Goal: one of 11 crystals with the rock-salt structure with an elastic constant C11 of 184.4 GPa, within 30.0 GPa. Candidates are calculated singly with PBEsol in SIESTA 5.4.2.

The volume per atom of each candidate is known from earlier calculations and is listed below.

| candidate | volume per atom (Å³) |
|---|---|
| SnS | 23.95 |
| NbC | 11.05 |
| KCl | 30.60 |
| ZrSi | 19.11 |
| TaN | 10.53 |
| HfC | 12.25 |
| YTe | 28.26 |
| NaBr | 26.19 |
| VN | 8.55 |
| BaS | 32.08 |
| NaH | 13.82 |

For crystals with the rock-salt structure, earlier results link a larger volume per atom to a lower value of elastic constant C11 in most cases. I pick candidates with this in mind.

My first run is for ZrSi, and the result is 298.4 GPa. Above the target. A crystal with a larger volume per atom comes next, SnS with 23.95 Å³, giving 158.0 GPa. This crystal meets the target, and I end the search.